The goal is the biaxial strain in the (001) plane that brings the volume per atom of Al3InAs3N (Cm) to 20.39 Å³, with a tolerance of 0.02 Å³. The runs use PBEsol in VASP. The available runs cover 0, +1, +2 and +3 % and no other settings.

At 0 %, the first calculation yields 20.09 Å³.
The current result is too low, and stretching a crystal usually gives it more volume. The next run therefore uses +2 % and yields 20.40 Å³.
With the result inside the tolerance around the target of 20.39 Å³, the search finishes after two runs.